At which biaxial strain in the (0001) plane the strain normal to the plane of ZnBeS2 (P3m1) comes to -1.3 %, within 0.1 %, is settled here by calculations with PBE in Quantum ESPRESSO 7.5. Only the settings -3, -1.5, +1.5 and +3 % were available for the runs.

The first run, at +1.5 %, gives -0.7 %.

It is known that a crystal that is stretched in a plane usually gets thinner across it. With the present value too high, the next run therefore uses +3 %, which yields -1.3 %.

This is within the tolerance, so the search ends here.